The density of BaClF (P4/nmm) and the pressure needed to reach a given value

The question for BaClF (P4/nmm) is this: at which pressure does its density come to 4.91 g/cm³, within 0.02 g/cm³? Calculations with r2SCAN in VASP will tell us. The calculations, however, can be carried out only at 0, 1.5, 3 and 4.5 GPa, so any answer has to come from among these settings.

Our first run is made at 0 GPa and returns 4.55 g/cm³. To correct a value that is too low, we use the fact that pressure raises the density. It points to 1.5 GPa as the next setting, for which we find 4.69 g/cm³.

If we draw a straight line through the last two results, it meets the target at roughly 3.9 GPa. We therefore run at 4.5 GPa, the closest setting available, and obtain 4.92 g/cm³. Since this is within the tolerance of the target, the search ends at this point.